Finding the strain along [001] under uniaxial stress that gives TiTaNbN3 (Pmm2) the wanted mean nearest-neighbour distance

The question here is at which strain along [001] under uniaxial stress the mean nearest-neighbour distance of TiTaNbN3 (Pmm2) reaches 2.1698 Å, within 0.0010 Å. Calculations with PBEsol in VASP 6.6.1 are used to answer it. Only the settings -2, -1, 0, +1 and +2 % can be used for the calculations.

The first run, at -2 %, gives 2.1664 Å. With the result too low, the choice of the next setting follows from the fact that stretching a crystal usually moves its atoms apart. Running 0 % gives 2.1773 Å. A linear estimate from the last two runs puts the target at about -1.4 %. We run the nearest available setting, -1 %, and get 2.1731 Å. The target of 2.1698 Å falls between the results of neighbouring settings -2 % and -1 %. Neither of these is within the tolerance, and there is no setting in between, so the search stops here. The closer of the two is -1 %, with 2.1731 Å. On a straight line between the two results, 2.1698 Å would be reached at about -1.5 %.